Using SIESTA with PW91, we determined which pressure brings the density of RbLaCuO3 (Imm2) to 5.933 g/cm³, allowing a deviation of 0.020 g/cm³. Runs are available at 0, 2, 4, 6 and 8 GPa and at no other settings.

The initial setting of 0 GPa results in 5.815 g/cm³. The current value is too low. As pressure raises the density, the appropriate next setting is 4 GPa, and this yields 6.069 g/cm³. The last two values, joined by a straight line, point to about 1.9 GPa. Since 2 GPa is the closest available setting, it was used next and gives 5.942 g/cm³. With the target of 5.933 g/cm³ now matched within the tolerance, the search ends after three runs.